The target is a uniaxial stress of 2.345 GPa for HfTi3O8 (C2/m), with a tolerance of 0.200 GPa. We vary the strain along [001] under uniaxial stress and compute each setting with PBE in the unnamed plane-wave code. We restrict the calculations to the settings -1.5, -0.75, +0.75 and +1.5 %, since the setup admits no others.

We begin with a run at +0.75 %. It gives 1.096 GPa. The current value is too low. Since more stretching needs more tensile stress, the search moves to +1.5 %, which gives 2.215 GPa. With this result inside the tolerance around the target of 2.345 GPa, the search concludes after two runs.